Which of 9 crystals of space group Pmm2 has an effective electron mass of 0.21 mₑ, within 0.02 mₑ? I calculated the effective electron mass with PBE in VASP, one candidate at a time. I started from earlier calculations, which provide the band gap of every candidate, as listed below.

```
candidate,band gap (eV)
Si3GeSn4O16,1.7
KLuTeSe,1.8
Ta3NbO10,1.8
Zn3CdTe3S,0.5
MgCdPCl,1.5
CaMgAsI,1.1
Ti2SnPb3O9,1.9
LaNbPb2O6,2.0
YScAl2Ga2N6,1.5
```

To pick the next candidate, I leaned on a pattern seen in earlier results for crystals of space group Pmm2: where the band gap is larger, the effective electron mass is mostly larger as well. I started with MgCdPCl, which gives 0.25 mₑ. Since the value is too high, I chose CaMgAsI, with a band gap of 1.1 eV, which is smaller. The result is 0.21 mₑ. With this, the search is over: this crystal is the one I was after.